The aim was to find the biaxial strain in the (001) plane at which the density of GeC7 (P-43m) came to 4.56 g/cm³, within 0.01 g/cm³. The runs used PBEsol in the unnamed plane-wave code. Only a fixed set of settings was available for the simulations: -1, -0.5, 0, +0.5 and +1 %.

Starting at 0 %, the calculation returned 4.60 g/cm³. The value so far was too high. Since stretching a crystal usually lowers its density, the next run used +0.5 %, which gave 4.56 g/cm³. With that, the target of 4.56 g/cm³ was met, and the search stopped.